# Matching a wanted Fermi velocity among crystals of two elements

Among 12 crystals of two elements, we search for one with a Fermi velocity of 10.21 ×10⁵ m/s, within 0.40 ×10⁵ m/s, calculating each candidate in turn with PBEsol in SIESTA.

Earlier calculations already give the mean nearest-neighbour distance of each candidate, listed below.

```
candidate,structure,mean nearest-neighbour distance (Å)
Mg3Pd,Cu3Au type,2.95
MgAu,P4/nmm,2.74
MnZn,CsCl type,2.54
InSi,wurtzite,2.57
InAu,P4/mmm,2.93
TaS,I4_1md,2.48
MgCu,CsCl type,2.70
RuMo2,I4/mmm,2.66
CuF,zinc blende,2.07
NbGe3,I4/mmm,2.74
SiPb,I-4m2,2.89
CdPb,WC type,3.29
```

Earlier data on crystals of two elements suggest that the mean nearest-neighbour distance and the Fermi velocity rise together: a larger mean nearest-neighbour distance mostly comes with a higher Fermi velocity. The choice of candidates follows this. InSi goes first, with a Fermi velocity of 7.99 ×10⁵ m/s. Too low. We turn to MgAu, whose mean nearest-neighbour distance is larger at 2.74 Å, and obtain 10.01 ×10⁵ m/s. This crystal fits the target, and the search finishes after two runs.